# Adjusting the biaxial strain in the (010) plane to reach a target mean nearest-neighbour distance in Cu4Ag3Pt (Pmm2)

Using r2SCAN in VASP, I searched for the biaxial strain in the (010) plane at which the mean nearest-neighbour distance of Cu4Ag3Pt (Pmm2) equals 2.61 Å, within a tolerance of 0.01 Å. The calculations can only be carried out at -0.75, 0, +0.75 and +1.5 %, so the answer is limited to these settings.

A first run at 0 % gave a value of 2.63 Å.

It is known that stretching a crystal usually moves its atoms apart. As the value was too high, the next run used -0.75 %, and the result was 2.61 Å.

With this result the target is met within the tolerance, after two runs.